**Selection of a crystal with a target formation energy from crystals that contain cadmium**

The target is a formation energy of -1.0741 eV/atom, within 0.0200 eV/atom, among 9 crystals that contain cadmium. The formation energy is obtained for one candidate at a time from PET-OMAD-S+D3(BJ) calculations in UPET. For each candidate, the mean nearest-neighbour distance has been obtained in earlier calculations. These values are as follows.

| candidate | structure | mean nearest-neighbour distance (Å) |
|---|---|---|
| InCd2AgSe4 | I-42m | 2.5843 |
| InCd2CuSe4 | I-42m | 2.4563 |
| MgZn3Cd4Te8 | I-4m2 | 2.6597 |
| MgCdSe2 | I-42d | 2.5560 |
| Mg2Cd2TeS3 | R3m | 2.4824 |
| MgCdTe2 | I-42d | 2.7549 |
| Cd4Te3Se | Pmm2 | 2.6934 |
| ZnCd3Se4 | P2_1 | 2.5085 |
| MgCdS2 | I-42d | 2.4384 |

Within crystals that contain cadmium, earlier results show a higher formation energy mostly accompanying a larger mean nearest-neighbour distance, which guides the selection.

For InCd2AgSe4, the first candidate, the calculated formation energy is -0.3790 eV/atom. As the value exceeds the target, the next candidate is chosen with a smaller mean nearest-neighbour distance. This is MgCdS2 (2.4384 Å), which yields -1.0819 eV/atom. This crystal is therefore the one sought, and the search ends.